We search 9 lead-doped crystals for a substitution energy of 1.91 eV, allowing 0.20 eV. One candidate at a time is calculated with HSE06 in the unnamed code. Previous calculations supply the change in volume per atom for all candidates. They are collected in the following table.

| candidate | crystal structure | defect | change in volume (%) |
|---|---|---|---|
| Ba2SnO4 | I4/mmm | Pb-doped, cell of 35 atoms | 1.5 |
| CaAl2O4 | P2_1/m | Pb-doped, cell of 28 atoms | 7.1 |
| Ga2Te5 | I4/m | Pb-doped, cell of 56 atoms | 1.2 |
| PtSn2 | fluorite | Pb-doped, cell of 24 atoms | 0.8 |
| GaPt5P | P4/mmm | Pb-doped, cell of 28 atoms | 2.1 |
| Ag2SiTe3 | Cmc2_1 | Pb-doped, cell of 36 atoms | 1.9 |
| BaMg2Ge2 | I4/mmm | Pb-doped, cell of 25 atoms | 2.1 |
| Pd9Sn2Bi | P4/mmm | Pb-doped, cell of 24 atoms | 0.9 |
| Ga4InCu3O8 | Pmm2 | Pb-doped, cell of 32 atoms | 5.2 |

Among lead-doped crystals, a larger change in volume per atom mostly goes with a higher substitution energy, as earlier results show. The search uses this to pick candidates.

First comes Pb-doped Ag2SiTe3, whose substitution energy is 0.95 eV. Too low, so we move to a larger change in volume per atom. For Pb-doped GaPt5P, with 2.1 %, the result is 1.82 eV. Its value matches the target of 1.91 eV within the tolerance, so this is the crystal we were looking for.